Calculations with SevenNet-l3i5 in SevenNet 0.13.0 were used to determine at which biaxial strain in the (010) plane the volume per atom of Sc2ZrAs2S2 (Pmmm) came to 22.6 Å³, within 0.1 Å³. Runs could be performed only at -3, -1.5, 0, +1.5 and +3 %.

The search began at 0 %, which gave 21.6 Å³. Because stretching a crystal usually gives it more volume, and the value obtained so far was too low, the appropriate next setting was +1.5 %. It gave 22.1 Å³. A straight line through the last two runs reached the target at about +3.0 %. The nearest available setting was +3 %, which gave 22.6 Å³. This was within the tolerance, and the search ended there.

For reference, the runs were gathered in the following table in chronological order.

| strain (%) | volume per atom (Å³) |
|---|---|
| 0 | 21.6 |
| 1.5 | 22.1 |
| 3 | 22.6 |